Finding the thickness of a film with (0001) faces that sets the electron affinity of SiO2 (P3_221)

The electron affinity of SiO2 (P3_221) should come to 4.32 eV, give or take 0.01 eV. We vary the thickness of a film with (0001) faces and compute the electron affinity with r2SCAN in the unnamed plane-wave code. The search is limited to 5.4, 9.1, 12.7 and 16.3 Å. Runs at other settings are not possible.

The first run, at 12.7 Å, gives 4.19 eV.

That is too low. We need a second point to see the trend and choose 9.1 Å. The result is 4.26 eV.

The change was in the right direction but too small. A run further on, at 5.4 Å, gives 4.32 eV.

This is within the tolerance, so the search ends.